Al6WO12 (R-3): share of Al replaced by In required for a target volume per atom

The question is at which share of Al replaced by In the volume per atom of Al6WO12 (R-3) reaches 12.00 Å³, within 0.20 Å³. Calculations with r2SCAN in VASP 6.6.1 answer it. Calculations are available only at 0, 33.3, 50, 83.3 and 100 %.

The first run, at 50 %, gives 10.97 Å³. This is too low, and a single run does not show which way to go, so a second run is made at 33.3 %. It gives 10.38 Å³. Drawn through the last two runs, a straight line meets the target at about 79 %. The next run is at 83.3 %, the nearest setting, and gives 11.91 Å³. With this value inside the tolerance, no further runs are needed.